## Locating a wanted density among crystals that contain nickel

One candidate at a time, calculations with PBEsol in GPAW determine the density until one of 9 crystals that contain nickel gives 5.33 g/cm³ within 0.20 g/cm³. The following table lists the mean atomic mass of each candidate, which is already known.

| candidate | mean atomic mass (u) |
|---|---|
| Al5Ni (P4/mmm) | 32.27 |
| CoNiSi4 (R-3m) | 38.33 |
| FeNi (P4/mmm) | 57.27 |
| CoNi7 (Fm-3m) | 58.72 |
| Ti2NiSe2S2 (Cm) | 53.78 |
| Fe2Co3Ni3 (P4mm) | 58.07 |
| MnNiF4 (Cmmm) | 31.60 |
| MnNiPdGe (F-43m) | 73.17 |
| NiF2 (rutile) | 32.23 |

The search relies on a trend from earlier results for crystals that contain nickel: where the mean atomic mass is higher, the density is mostly higher as well.

A calculation for MnNiF4, the first candidate, gives a density of 4.41 g/cm³. The result falls short of the target. The search moves to a higher mean atomic mass and takes CoNiSi4 (38.33 u), which gives 5.00 g/cm³. Since the value lies below the target, the search picks Ti2NiSe2S2, whose mean atomic mass of 53.78 u is higher. It gives 5.44 g/cm³. The search ends here, after three runs, with this crystal as the answer.